Finding the biaxial strain in the (0001) plane that gives NbMoSe2S2 (P-6m2) a chosen volume per atom

We want the volume per atom of NbMoSe2S2 (P-6m2) at 19.59 Å³, within 0.07 Å³. Calculations with PBE+D3(BJ) in VASP 6.6.1 tell us which biaxial strain in the (0001) plane achieves this. The answer has to come from a fixed set of settings, because runs are possible only at -1.5, 0, +1.5 and +3 %.

At +3 %, our first run yields 20.05 Å³. The last value is too high, and stretching a crystal usually gives it more volume. So we step to +1.5 %, where the calculation returns 19.57 Å³. This is within the tolerance, so the search stops here. Interpolating between the runs, we would reach exactly 19.59 Å³ at about +1.56 %.